We want to find the volume per atom at which Pb (bcc) has a pressure of -0.9 GPa, give or take 0.1 GPa. To do so, we run calculations with PBE+D3(BJ) in the unnamed plane-wave code. Only the following settings can be computed: 26.707, 27.617, 30.348, 31.034, 31.259 and 33.383 Å³.

At 26.707 Å³, the starting point, the result is 7.7 GPa. The value so far is too high. Since a smaller volume means a higher pressure, the next setting to try is 31.034 Å³, on the side this points to. It gives -0.9 GPa. The search ends at 31.034 Å³, where the result of -0.9 GPa meets the target, after two runs.